## Matching a wanted volume per atom within a set of crystals of space group R-3m that contain antimony

Using PBE in SIESTA 5.4.2, we calculate the volume per atom of 8 crystals of space group R-3m that contain antimony one by one until a value of 20.16 Å³, within 0.40 Å³, turns up. For each candidate, the mean atomic mass is known in advance:

| candidate | mean atomic mass (u) |
|---|---|
| In2SbAs | 107 |
| Zn6AlSb | 68 |
| Mg2SbBr | 63 |
| HgSbS2 | 97 |
| Rb3Au3Sb2 | 136 |
| Zn2SbBr | 83 |
| NaLiSb2F12 | 31 |
| GaInSb2 | 107 |

The choice is guided by earlier results for crystals of space group R-3m that contain antimony, where a higher mean atomic mass mostly went along with a larger volume per atom.

1. For GaInSb2, the first crystal calculated, the volume per atom is 27.14 Å³.
2. The value is above the target. A lower mean atomic mass is therefore sought, and Zn6AlSb (68 u) is calculated next, giving 17.20 Å³.
3. From the last two results, a linear estimate places the target at a mean atomic mass of about 80 u. Among the candidates left, Zn2SbBr with 83 u is nearest. It gives 23.51 Å³.

The search ends here without a match. Going by the results so far and the rule that guided the search, the crystal we want should have a mean atomic mass between 68 u and 83 u, but none of the untried candidates falls in that range. The closest result came from Zn6AlSb, at 17.20 Å³.